### Screening crystals of space group Pmm2 that contain vanadium for a chosen density

Among 10 crystals of space group Pmm2 that contain vanadium, find one with a density of 7.9 g/cm³ (tolerance 0.1 g/cm³). Calculations: PBE in CP2K 2026.2, one candidate per run. For all candidates the mean atomic mass is known already:

```json
[
  {"candidate": "TiVSi2", "mean atomic mass (u)": 38.74},
  {"candidate": "ScZrTaV", "mean atomic mass (u)": 92.02},
  {"candidate": "Li4Hf2TaV", "mean atomic mass (u)": 77.08},
  {"candidate": "Ti2NbVSi4", "mean atomic mass (u)": 43.99},
  {"candidate": "Zr2NbVSi4", "mean atomic mass (u)": 54.83},
  {"candidate": "TaNbV2N4", "mean atomic mass (u)": 53.97},
  {"candidate": "ZrV2SnH2", "mean atomic mass (u)": 52.31},
  {"candidate": "Zr2TaVSi4", "mean atomic mass (u)": 65.83},
  {"candidate": "VWSi2", "mean atomic mass (u)": 72.74},
  {"candidate": "ZrVSnC", "mean atomic mass (u)": 68.22}
]
```

For crystals of space group Pmm2 that contain vanadium, previous calculations show mean atomic mass and density mostly rising together: a higher mean atomic mass, a higher density. The choice follows from that. First candidate Ti2NbVSi4, result 5.0 g/cm³. Fell short. Next, Li4Hf2TaV, whose mean atomic mass is higher at 77.08 u, gives 6.9 g/cm³. As the value fell short of the target, ScZrTaV, whose mean atomic mass is higher at 92.02 u, was calculated next and gave 7.9 g/cm³. So this one matches 7.9 g/cm³, and the search ends here.